Screening of crystals of space group Cm for a target band gap

It is to be found which of 13 crystals of space group Cm reaches a band gap of 0.961 eV to within 0.100 eV. For this, LDA calculations in CP2K 2026.2 are run on one candidate at a time.

Known values of the mean atomic mass are available for every candidate, as listed here.

| candidate | mean atomic mass (u) |
|---|---|
| Mg2CdHg2Te3S2 | 100.91 |
| Sn2Sb2Te3Se2 | 113.52 |
| Al3InN4 | 31.47 |
| Si4GeSn2C5 | 40.20 |
| Mg3ZnO4 | 25.29 |
| MnZnS2 | 46.11 |
| Sb3AsTe5Se | 115.72 |
| Mg2SeS | 39.91 |
| InCuI3Br | 106.50 |
| Mg2ZnCdTe4 | 92.10 |
| GePbS3 | 75.20 |
| ZrSnSe3S | 79.82 |
| Si7Ge3C2 | 36.54 |

Earlier results for crystals of space group Cm show that those with a higher mean atomic mass mostly have a smaller band gap. This trend is used to guide the choice of candidates.

A first calculation was made for InCuI3Br, giving 0.000 eV.

Since the result was too low, GePbS3 was chosen next for its lower mean atomic mass of 75.20 u. A value of 0.000 eV was obtained.

To bring the result up, a candidate with a lower mean atomic mass is needed. The next calculation is for MnZnS2, with a mean atomic mass of 46.11 u, and gives 0.992 eV.

Since this crystal meets the target, it is taken as the result of the search, which required three runs.